Among 9 crystals with the spinel structure, one with a Young's modulus of 67.3 GPa, within 4.0 GPa, is sought. The Young's modulus is obtained with PBEsol in the unnamed code, one candidate per run. The table lists the volume per atom of each candidate, taken from earlier calculations.

```
candidate  volume per atom (Å³)
MnGa2O4                   10.68
Sc2ZnO4                   11.73
MgTi2O4                   10.69
Co2NiTe4                  20.26
In2NiS4                   19.91
Cr2CdO4                   11.25
ZnAl2O4                    9.46
ZnGa2O4                   10.36
ZnIn2O4                   12.69
```

The candidates are crystals with the spinel structure. For such crystals with the spinel structure, earlier results link a larger volume per atom with a lower Young's modulus in most cases. The choice relies on this link. The first candidate is Cr2CdO4, with a Young's modulus of 148.9 GPa. Above target. Next is In2NiS4, chosen for its larger volume per atom (19.91 Å³), with the result 69.3 GPa. In2NiS4 meets the target with 69.3 GPa, after two runs in total.